The aim is to find the pressure at which the mean nearest-neighbour distance of Y2GaInSe6 (P-6m2) reaches 2.5931 Å, within 0.0040 Å. This is determined with PBEsol calculations in VASP. Runs are available at 0, 2, 4 and 6 GPa and at no intermediate or further settings.

At 0 GPa, the first calculation gives 2.6486 Å. The result so far is too high. Since pressure usually brings the atoms closer together, the next run used 4 GPa, which gave 2.5949 Å. The result is within the tolerance, which ends the search. In total, two runs were needed.